Setting the volume per atom of Al2Ru (Fddd) through the choice of share of Al replaced by Ga

Target: a volume per atom of 13.861 Å³ for Al2Ru (Fddd), give or take 0.020 Å³. The setting to find is the share of Al replaced by Ga. Calculations are done with HSE06 in VASP. The available settings are 0, 25, 50, 75 and 100 %. There are no runs at any other setting.

First run, at 100 %: 13.975 Å³. Too high at an extreme setting means the search can only move one way. The next run uses 75 % and returns 13.857 Å³.

That is close enough to 13.861 Å³, within the tolerance, so the search ends after two runs. Exactly 13.861 Å³ lies at about 75.8 %, interpolated between runs.